At which biaxial strain in the (0001) plane does the mean nearest-neighbour distance of TaN (P-62m) reach 2.117 Å, within 0.002 Å? We answer this with PET-OMAD-S calculations in UPET. We can run calculations at 0, +1, +2 and +3 %, and at no other settings.

Our first run is at 0 % and gives 2.080 Å. It is well established that stretching a crystal usually moves its atoms apart. With the current value too low, the sensible next choice is +1 %, and it yields 2.092 Å.

A linear estimate from the last two results puts the target near +3.1 %. We therefore run at +3 %, the closest available setting, and obtain 2.117 Å. This meets the tolerance, and the search ends here, having taken three runs in total.

The following table brings together each of the runs described above, kept in their original order.

| strain (%) | mean nearest-neighbour distance (Å) |
|---|---|
| 0 | 2.080 |
| 1 | 2.092 |
| 3 | 2.117 |